Finding the thickness of a film with (001) faces that gives YN (rock salt) a chosen electron affinity

What thickness of a film with (001) faces brings the electron affinity of YN (rock salt) to 2.40 eV? We accept anything within 0.01 eV and find it with HSE06@PBE calculations in GPAW. These calculations use structures that were relaxed with a different method, r2SCAN. The settings we can run are 7.3, 9.7, 12.1 and 14.6 Å, and those are the only ones available to us.

A first run at 14.6 Å gives 2.62 eV. Since the first run sat at one end of the range and its value was already too high, there is only one direction left to go. So we move to 9.7 Å, which gives 2.49 eV. The last step helped but didn't go far enough. At 7.3 Å, further along, we get 2.40 eV. That is within the tolerance of the target, so the search ends here.